# Which biaxial strain in the (0001) plane gives BP (wurtzite) the desired minimum optical phonon frequency

Target: a minimum optical phonon frequency of 244.1 cm⁻¹ for BP (wurtzite), within 1.0 cm⁻¹. Setting: biaxial strain in the (0001) plane. Method: SCAN in VASP 6.6.1. Calculations are available only at -1, -0.5, 0, +0.5 and +1 %.

At 0 %, the result is 237.0 cm⁻¹. This is too low. One run does not show which way to go. A second run at +0.5 % gives 229.6 cm⁻¹.

A straight line through the last two runs reaches the target at about -0.48 %. The nearest available setting is -0.5 %. It gives 243.5 cm⁻¹. This value is close enough to 244.1 cm⁻¹. The search is complete after three runs.